Biaxial strain in the (001) plane as a control on the mean nearest-neighbour distance of NiPtSi2 (Pmc2_1)

Using PBE in the unnamed plane-wave code, we look for the biaxial strain in the (001) plane that brings the mean nearest-neighbour distance of NiPtSi2 (Pmc2_1) to 2.3154 Å, allowing a tolerance of 0.0010 Å. No settings other than -2.25, -1.5, -0.75 and 0 % were considered in the runs.

The first run, at 0 %, gives 2.3379 Å.

The current value is too high, and the physics offers a clear guide here: stretching a crystal usually moves its atoms apart. Following this, the search turns to -0.75 %, where the value is 2.3304 Å.

The last two runs, joined by a straight line, point to roughly -2.25 %. At -2.25 %, the closest setting available, the value is 2.3159 Å.

That result is close enough to the target, so no further runs are needed. In total the search took three runs.